This section searches 10 crystals that contain niobium for an effective hole mass of 1.336 mₑ, within 0.070 mₑ. Each candidate is calculated in turn with PBEsol in GPAW 26.7.0.

For each candidate, the minimum direct gap is already known from previous calculations. The table collects these values.

```
candidate      structure  minimum direct gap (eV)
LiNbS2          P6_3/mmc                    1.624
YNbO4              I-4m2                    2.369
BaSrNb4O12          P2/m                    3.667
ScNbO4              Cmmm                    2.222
KLaNbBiO6          F-43m                    0.550
NbFeBi      half-Heusler                    1.297
Nb2SnPb3O9         P-3m1                    1.504
NbRhGe      half-Heusler                    0.971
NbTl3Se2S2          Fmm2                    1.494
NbPb2BiO6           Amm2                    1.699
```

Among crystals that contain niobium, a larger minimum direct gap mostly goes with a larger effective hole mass. The search uses this to pick candidates.

NbTl3Se2S2 is calculated first. It gives 0.488 mₑ.

This result is too low. A crystal with a larger minimum direct gap is therefore next. This is YNbO4 (I-4m2), with a minimum direct gap of 2.369 eV. It gives 2.828 mₑ.

A straight line through the last two results puts the target at a minimum direct gap of about 1.811 eV. Among the remaining candidates, NbPb2BiO6 comes nearest, at 1.699 eV. It gives 0.605 mₑ.

This is below the target. The next crystal is ScNbO4, whose minimum direct gap of 2.222 eV is larger. It gives 2.069 mₑ.

This search found no crystal that meets the target of 1.336 mₑ. After four runs, the expected minimum direct gap lies between 1.699 eV and 2.222 eV. None of the candidates not yet tried has a value there. The closest result came from NbPb2BiO6, at 0.605 mₑ.